The biaxial strain in the (001) plane at which the strain normal to the plane of TaRu (P4/mmm) reaches 2.609 %, within 0.200 %, was sought by calculations at the PBE level with ABINIT 10.8.3. For this search, computations are limited to the settings -2, -1, +1 and +2 %.

The starting point was +2 %, for which -2.441 % was found. A value that is too low has been obtained up to this point. Since a crystal that is stretched in a plane usually gets thinner across it, the setting -1 % is selected next, and the result is 1.326 %. A linear estimate from the two most recent runs gives about -2.0 %. Since -2 % is the nearest available setting, it was used. The result was 2.535 %. This lies within the tolerance, and the search is ended.